The question is: what biaxial strain in the (0001) plane brings the maximum zone-centre phonon frequency without LO shift of Hf2Se3S (P3m1) to 287.7 cm⁻¹, to within 2.0 cm⁻¹? The calculations use MACE-MPA-0+D3(BJ) in MACE 0.3.16. Runs can be done at -2, -1, 0, +1 and +2 %, and at no other setting.

Starting at 0 %, the calculation gives 303.1 cm⁻¹.

Too high. A single run does not say which way to change the setting, so the next run is at −2 %. It gives 318.4 cm⁻¹.

A straight line through the last two runs reaches the target at about +2.0 %. The nearest available setting is +2 %, and it gives 287.4 cm⁻¹.

The result meets the target of 287.7 cm⁻¹ within the tolerance. The search stops here.